Which of 11 crystals of space group P-43m has a longitudinal speed of sound of 4.4 km/s, within 0.1 km/s? The longitudinal speed of sound is calculated with r2SCAN in GPAW 26.7.0, one candidate at a time. Earlier calculations already give the volume per atom of each candidate. The table below lists them.

\begin{tabular}{lr}
\hline
candidate & volume per atom (Å³) \\
\hline
Si3As4 & 21.7 \\
SnC7 & 8.1 \\
AlGa3Sb4 & 28.9 \\
GaIn3As4 & 26.9 \\
Al4SbAs3 & 24.5 \\
Hg4TeSe3 & 31.2 \\
Ge7C & 19.8 \\
Zn4SeS3 & 20.2 \\
SiGe7 & 22.5 \\
Al3GaSb4 & 29.3 \\
Si5Ge3 & 21.1 \\
\hline
\end{tabular}

For crystals of space group P-43m, the volume per atom and the longitudinal speed of sound tend to move in opposite directions. Earlier results show that a larger volume per atom mostly means a lower longitudinal speed of sound. The search follows that hint. We start with Al4SbAs3. The calculation gives 5.7 km/s. The result is too high. The next pick is AlGa3Sb4, with a larger volume per atom of 28.9 Å³. It returns 4.4 km/s. It lies within the tolerance, so this is the crystal that was sought. The search took two runs.